At which strain along [11-20] under uniaxial stress does the transverse strain of WMo3N4 (P-6m2) reach -0.168 %, within 0.040 %? Calculations with PET-OMat-S in UPET answer this. The choice is limited to -1.6, -0.8, +0.8 and +1.6 %, since runs are possible only there.

At -1.6 %, the first run gives 0.480 %. So far the result is too high, and a crystal that is stretched in one direction usually shrinks across it. The search therefore continues with +0.8 %, giving -0.183 %. At +0.8 %, with -0.183 %, the target of -0.168 % is met after two runs. By interpolation, the value -0.168 % itself lies at about +0.746 %.